Aim: find among 8 crystals that contain hafnium one whose density is 5.262 g/cm³, within 0.100 g/cm³. Candidates are run one by one with PBE+D3(BJ) in the unnamed plane-wave code. Below, for each candidate, is its mean atomic mass, which is known beforehand.

```
candidate,structure,mean atomic mass (u)
Hf4PtSe8S2,P3m1,107.0
ZrHf2Te2S4,C2/m,92.4
Hf3TiSe8,C2/m,101.3
HfTe2,CdI2 type,144.6
Zr2HfSe6,P-31m,92.8
ZrHf2S6,P-3m1,71.2
HfSn3S8,P-4m2,65.9
HfTiTe4,P-3m1,122.8
```

The choice is steered by earlier results for crystals that contain hafnium, in which mean atomic mass and density mostly rise together, a higher mean atomic mass going with a higher density.

1. The first candidate is Zr2HfSe6, and its density comes out as 6.332 g/cm³.
2. Above target, hence a candidate with a lower mean atomic mass: ZrHf2S6, with 71.2 u, giving 5.444 g/cm³.
3. A straight line through the last two results puts the target at a mean atomic mass of about 66.8 u. Of those left, HfSn3S8 (65.9 u) is nearest, and it gives 4.955 g/cm³.

Left the search there after three runs. On present results and the search rule, the wanted mean atomic mass lies between 65.9 u and 71.2 u, but no candidate left untried comes within those bounds. The nearest miss was ZrHf2S6 at 5.444 g/cm³.